### NaLi2TiCuSe4 (P-42m): adjusting pressure to obtain a required density

This brief records a search for the pressure that brings the density of NaLi2TiCuSe4 (P-42m) to 3.51 g/cm³, to within 0.02 g/cm³, using PBE as implemented in GPAW 26.7.0. The admissible settings are limited to 0, 1, 2 and 4 GPa.

A first calculation is made at 0 GPa, with the result 3.39 g/cm³. At this stage the result is too low. It is known that pressure raises the density. The search therefore moves to 2 GPa, where the value is 3.62 g/cm³.

A straight line through the last two runs reaches the target at about 1.0 GPa. The nearest available setting, 1 GPa, gives 3.51 g/cm³. This lies within the tolerance, and the search ends here.